Among 16 crystals that contain fluorine, which one reaches a band gap of 1.646 eV, within 0.300 eV? We calculate the band gap with rev-vdW-DF2 in CP2K 2026.2, candidate by candidate. Previous calculations already give one property for each candidate. That property is the formation energy. The table shows it.

| candidate | structure | formation energy (eV/atom) |
|---|---|---|
| TaSbAs2F2 | P-6m2 | -0.727 |
| Na4HF3 | Pm-3m | -2.148 |
| Hg2IF | I4mm | -0.738 |
| K2PtF6 | P-3m1 | -2.226 |
| CsRbNaScF6 | P4_2/mmc | -3.429 |
| Hf2SeSF4 | P4/mmm | -2.799 |
| CsRbNaScF6 | P4/nmm | -3.431 |
| TaAsF | P3m1 | -1.060 |
| Na2PtF6 | P-3m1 | -2.069 |
| BaYSe2F | P4/mmm | -2.624 |
| BaGeF4 | P4/nmm | -3.108 |
| Re2N3F3 | C2 | -0.980 |
| PbH3F | Pnma | -0.233 |
| LiIn2CuF8 | C2/m | -2.294 |
| NaF | rock salt | -2.805 |
| TaNF | P3m1 | -1.587 |

We know something from earlier results. In crystals that contain fluorine, the band gap is mostly smaller when the formation energy is higher. The search uses this.

We start with LiIn2CuF8. The result is 0.000 eV. Below the target, so we move to a lower formation energy. NaF (-2.805 eV/atom) yields 6.322 eV. Drawing a straight line through the last two results gives about -2.427 eV/atom for the formation energy. Of those left, BaYSe2F (-2.624 eV/atom) is nearest: 1.464 eV. This is the crystal we were looking for. Its result matches the target, 1.646 eV.